The search covers 12 crystals of three elements and stops at one whose shear modulus is 10.4 GPa, within 1.0 GPa. Calculations use PET-MAD-S 1.6+D3(BJ) in UPET 0.3.1, one candidate per run. Earlier calculations provide the mean nearest-neighbour distance for the candidates as follows.

```
candidate         structure  mean nearest-neighbour distance (Å)
MgZnCl4                C2/m                                 2.47
In4AsP3          I2_12_12_1                                 2.56
CsSnBr3    cubic perovskite                                 3.13
GaInS2                   Pm                                 2.37
Ga3InS4                P3m1                                 2.38
SnPI                     Cm                                 2.70
HfSnS4                 Imma                                 2.55
Al4GaAs5               Imm2                                 2.45
Ga2TeSe               P-6m2                                 2.50
Mg3SbP                 P3m1                                 2.69
W3MoO8                 Imm2                                 2.03
Y5AlP6                P-6m2                                 2.69
```

In crystals of three elements, the shear modulus is mostly lower when the mean nearest-neighbour distance is larger, as earlier results show. The search uses this trend to pick candidates.

1. The first run, for MgZnCl4, yields a shear modulus of 14.2 GPa.
2. The result is too high, so the next candidate has a larger mean nearest-neighbour distance: HfSnS4, with 2.55 Å. It gives 28.8 GPa.
3. Contrary to the rule of thumb, HfSnS4 lies further from the target, which shows that mean nearest-neighbour distance alone does not decide. The search goes on. Since the value is above the target, a crystal with a larger mean nearest-neighbour distance is chosen next. This is SnPI, at 2.70 Å, and it gives 12.8 GPa.
4. Too high. The next candidate, CsSnBr3, has a larger mean nearest-neighbour distance of 3.13 Å and gives 9.9 GPa.

With this value inside the tolerance, the crystal is the one sought, and the workflow finishes after four runs.